**Worked example: choosing from phosphorus-doped crystals that contain arsenic by substitution energy**

The task is to find, among 9 phosphorus-doped crystals that contain arsenic, a crystal whose substitution energy is -1.02 eV within 0.05 eV. Each candidate is calculated in turn with PBEsol, using VASP.

The table below gives the distance to the site's neighbours of each candidate, taken from earlier calculations.

| candidate | crystal structure | defect | mean distance to neighbours (Å) |
|---|---|---|---|
| SbAsTe2S | R3m | P-doped, cell of 35 atoms | 2.803 |
| TaAs | I4_1md | P-doped, cell of 36 atoms | 2.549 |
| Ca4BiAs | I4mm | P-doped, cell of 30 atoms | 3.170 |
| Al2In3As5 | Cm | P-doped, cell of 30 atoms | 2.507 |
| Al3CuAs2Se2 | P-4m2 | P-doped, cell of 32 atoms | 2.380 |
| Al2SbAs | R3m | P-doped, cell of 28 atoms | 2.388 |
| BaRh2As2 | I4/mmm | P-doped, cell of 25 atoms | 2.312 |
| As4Te3S3 | – | P-doped, sheet, cell of 20 atoms | 2.692 |
| BaZn2As2 | I4/mmm | P-doped, cell of 25 atoms | 2.465 |

Among phosphorus-doped crystals that contain arsenic, a larger distance to the site's neighbours has mostly gone with a higher substitution energy in earlier results, and this guides which candidate to try.

1. The search opens with P-doped Ca4BiAs, which gives 0.22 eV.
2. The result is above the target. The next candidate should have a smaller distance to the site's neighbours, and P-doped TaAs, at 2.549 Å, gives -0.77 eV.
3. The straight line through the last pair of results reaches the target at a distance to the site's neighbours of about 2.392 Å. We therefore take P-doped Al2SbAs, whose distance to the site's neighbours is 2.388 Å, and find -1.03 eV.

P-doped Al2SbAs meets the target with -1.03 eV, after three runs.